## A search over the strain along [100] under uniaxial stress for a given volume per atom of TiVSi3Ge (C2)

Task: find the strain along [100] under uniaxial stress that gave TiVSi3Ge (C2) a volume per atom of 13.82 Å³, to within 0.02 Å³. The calculations were done with PBE in VASP. Only -3.6, -2.4, -1.2 and 0 % were open to calculation, so the answer had to be chosen from among these values.

The first run, at 0 %, gave 13.94 Å³. The result so far was too high. Since stretching a crystal usually gives it more volume, the next run used −2.4 %, which gave 13.72 Å³. A straight line through the last two runs reached the target at about −1.3 %. The nearest available setting was −1.2 %, which gave 13.83 Å³. The result was close enough to 13.82 Å³, within the tolerance, and the search stopped here.